Among 12 crystals that contain zirconium, one was sought with a mean nearest-neighbour distance of 2.7918 Å, within 0.0200 Å. The PBE calculations, run in GPAW 26.7.0, took one candidate at a time.

The known mean atomic mass of the candidates is shown in the following table.

| candidate | structure | mean atomic mass (u) |
|---|---|---|
| ZrTiSe4 | P4/nbm | 75.83 |
| SrZrTiPbO6 | Pmm2 | 52.99 |
| ZrCrF6 | Fm-3m | 32.15 |
| ZrRu3 | Cu3Au type | 98.61 |
| Zr2HfSiS8 | P-4m2 | 53.79 |
| ZrHf2MoC4 | C2/m | 74.02 |
| ZrHfC2 | P4/nmm | 73.43 |
| Zr3TiN4 | Pm-3m | 47.20 |
| ZrTaSi2Ge2 | C2 | 78.93 |
| Zr2HfN3 | P-3m1 | 67.16 |
| ZrHfTi2O8 | I-4 | 41.12 |
| Ba2ZrO4 | I4/mmm | 61.41 |

The choice of candidates drew on a pattern seen earlier in crystals that contain zirconium: where the mean atomic mass was higher, the mean nearest-neighbour distance was mostly larger as well.

1. The search began with ZrHfC2, which gave 2.3299 Å.
2. That was too low, so the next candidate had a higher mean atomic mass: ZrRu3, with 98.61 u. It gave 2.7954 Å.

This crystal met the target, and the search ended there.